The question here is which shear strain between [11-20] and [1-100] brings the mean nearest-neighbour distance of Y2PdPtBi2 (R3m) to 2.859 Å, within 0.001 Å. I ran PBEsol in GPAW to find it. The available runs cover 0, +1.12, +2.25 and +3.38 % and nothing in between.

The run at 0 % comes out at 2.862 Å.

My first run used a setting at one end of the available range, and the value came out too high. That left only the settings on one side. I ran +1.12 % next, and it gave 2.860 Å.

This result meets the target within the tolerance, and two runs were enough.